# Finding the pressure at which Na2MgC2O6 (R-3) has a desired maximum zone-centre phonon frequency without LO shift

Using the unnamed code with r2SCAN, we searched for the pressure that brought the maximum zone-centre phonon frequency without LO shift of Na2MgC2O6 (R-3) to 1463.82 cm⁻¹, within a tolerance of 2.00 cm⁻¹. Only the settings 0, 2.5, 5 and 7.5 GPa were available for the calculations.

At 0 GPa, the initial run resulted in 1451.00 cm⁻¹. Since the opening run at an outermost setting fell short of the target, the search continued on the one remaining side, with 2.5 GPa, which yielded 1464.75 cm⁻¹. This value fell within the tolerance, so the search was concluded after two runs. Interpolated between the runs, the value of 1463.82 cm⁻¹ corresponded to a setting of about 2.33 GPa.